The question here is at which biaxial strain in the (0001) plane the mean nearest-neighbour distance of Ba2Cu2SbP (P-6m2) reaches 2.83 Å, within 0.01 Å. We answer it with PBEsol calculations in VASP. Keep in mind that runs are possible only at -1, 0, +1 and +2 %, and at no other setting.

First we try 0 %. The result is 2.79 Å.

The value so far is too low. We know that stretching a crystal usually moves its atoms apart, so the next setting should be on the side this points to. That is +1 %, and it gives 2.81 Å.

If we draw a straight line through the last two points, it hits the target near +2.0 %. So we run at +2 %, the closest available setting, and get 2.83 Å.

This result is close enough to the target of 2.83 Å, which ends the search.

For reference, the table collects all of those runs in sequence.

| strain (%) | mean nearest-neighbour distance (Å) |
|---|---|
| 0 | 2.79 |
| 1 | 2.81 |
| 2 | 2.83 |